Goal: find the biaxial strain in the (001) plane that gives AlFe (CsCl type) a volume per atom of 11.82 Å³, to within 0.01 Å³. Method: PET-OMat-S in UPET 0.3.1. Runs are possible only at -0.8, 0, +0.8 and +1.6 %.

We start at 0 %. The result is 11.88 Å³. We try −0.8 % next, because the value is too high and stretching a crystal usually gives it more volume. The run gives 11.82 Å³. The target of 11.82 Å³ is met at −0.8 %, with 11.82 Å³.